For MgZnO2 (P-6m2), the share of O replaced by N giving a gap between filled and empty levels of 0.37 eV (within 0.04 eV) is determined by a series of r2SCAN runs in GPAW 26.7.0. Calculations are available for 0, 6.25, 12.5 and 25 % only.

A first run at 0 % gives 1.80 eV. Since the value at the extreme setting was already too high, the search is limited to the settings on one side. 12.5 % is tried next and gives 0.26 eV. As the target falls between the values obtained at 0 % and 12.5 %, 6.25 % is chosen next, lying between them. The result is 0.35 eV. The target of 0.37 eV is met within the tolerance, and the search is stopped.